The question here is at which strain along [100] under uniaxial stress the volume per atom of CaGa2S4 (Cccm) reaches 21.37 Å³, to within 0.02 Å³. We answer it with PET-OMAD-S calculations in UPET. Any answer must be taken from the settings that can actually be run, which are -1.5, -0.75, 0, +0.75 and +1.5 %.

We start at -0.75 %, which gives 21.28 Å³.

The value so far is too low. Since stretching a crystal usually gives it more volume, the next run moves to 0 %, which gives 21.37 Å³.

That is within the tolerance, and the search is complete.